A crystal with a set maximum zone-centre phonon frequency without LO shift, chosen from crystals that contain copper

Which of 13 crystals that contain copper has a maximum zone-centre phonon frequency without LO shift of 311.2 cm⁻¹, within 10.0 cm⁻¹? The maximum zone-centre phonon frequency without LO shift is calculated with AM05 in SIESTA, one candidate at a time. The following table lists the mean nearest-neighbour distance of each candidate, taken from earlier calculations.

```
candidate,structure,mean nearest-neighbour distance (Å)
CuBr,wurtzite,2.45
Cu3Au,Cu3Au type,2.62
ZnAl4Cu,I422,2.55
TlCu2Br3,Cmcm,2.63
ScCu,CsCl type,2.77
Cu2AgRh,P4/mmm,2.58
NaSc2CuTe4,P4/mmm,2.91
Cu3SbS4,I-42m,2.30
Cu2PbS2,I4/mmm,2.53
NiCu2Ag,P4/mmm,2.57
GaCu3N,Pm-3m,2.13
GaCuO2,P6_3/mmc,1.89
CuInS2,I-42d,2.35
```

Since earlier results for crystals that contain copper show that those with a larger mean nearest-neighbour distance mostly have a lower maximum zone-centre phonon frequency without LO shift, the mean nearest-neighbour distance of each candidate offered a guide to where its maximum zone-centre phonon frequency without LO shift would lie. The first result is that of NiCu2Ag: 259.2 cm⁻¹. This is below the target, and CuBr is chosen next for its smaller mean nearest-neighbour distance of 2.45 Å. It yields 177.3 cm⁻¹. With CuBr, the result moved in the wrong direction, so the mean nearest-neighbour distance does not fully determine the outcome. The search continues from here. With the value too low, a candidate with a smaller mean nearest-neighbour distance follows. Cu3SbS4, whose mean nearest-neighbour distance is 2.30 Å, gives 308.1 cm⁻¹. The crystal therefore meets the condition, and no further candidates need to be checked.